# Setting the pressure to get the target volume per atom for Sr2TiMnO6 (P4/mmm)

To see where the volume per atom of Sr2TiMnO6 (P4/mmm) comes to 11.52 Å³ within 0.04 Å³, I varied the pressure and calculated each case with PBE in SIESTA 5.4.2. Any run I do has to be at one of 0, 4, 8 and 12 GPa, as no other settings are possible.

The first calculation was at 0 GPa. It came out at 11.81 Å³. The value so far was too high. Since pressure lowers the volume per atom, I knew which side to go to, and the next run at 8 GPa gave 11.30 Å³.

The last two runs, joined by a straight line, point to about 4.5 GPa. I went with 4 GPa, the closest I could do, which gave 11.54 Å³. This is close enough to 11.52 Å³, and the search ended with that run.